## Finding the share of Ag replaced by Au that gives AlAgO2 (P6_3/mmc) the wanted density

The aim was to find the share of Ag replaced by Au at which AlAgO2 (P6_3/mmc) has a density of 8.681 g/cm³, to within 0.200 g/cm³, using PBEsol calculations in VASP. The available runs are restricted to 0, 25, 50, 75 and 100 %, and intermediate settings were not computed.

We started at 100 %, which gives 9.600 g/cm³.

With the first run at an extreme setting giving too high a value, there was only one way to go, and 75 % was run next, giving 8.786 g/cm³. This lies within the tolerance around the target of 8.681 g/cm³, so the search ends after two runs.